Finding the biaxial strain in the (001) plane at which SiGeSn2O8 (Imm2) reaches a target volume per atom

Which biaxial strain in the (001) plane gives SiGeSn2O8 (Imm2) a volume per atom of 9.964 Å³, allowing 0.020 Å³? The answer comes from calculations with rigid-ion Morse, run in LAMMPS 22 Jul 2025. Runs can only be done at -3.6, -2.4, -1.2 and 0 %. Nothing in between is available.

Starting at 0 %, the calculation returns 10.449 Å³. The value so far is too high. Since stretching a crystal usually gives it more volume, the next run moves to -2.4 %, which gives 10.110 Å³. From a linear estimate through the last two points, the target lies near -3.4 %. The closest available setting, -3.6 %, yields 9.956 Å³. The target of 9.964 Å³ is met within the tolerance, and the search finishes after three runs.